The lattice parameter c of ScCuS2 (P3m1) as a function of pressure

Calculations with PBE in VASP were used to determine the pressure for which ScCuS2 (P3m1) reaches a lattice parameter c of 5.99 Å, within 0.01 Å. The available runs are restricted to 0, 1.5, 3 and 6 GPa, and intermediate settings were not computed.

The first run, at 0 GPa, gives 6.02 Å. So far the result is too high. Because pressure usually shortens the lattice parameters, the search continued with 3 GPa and obtained 5.96 Å. From a straight line through the two latest points, the target should lie at about 1.5 GPa. The closest setting, 1.5 GPa, gives 5.99 Å. With this the target of 5.99 Å is met within the tolerance, and the search is complete.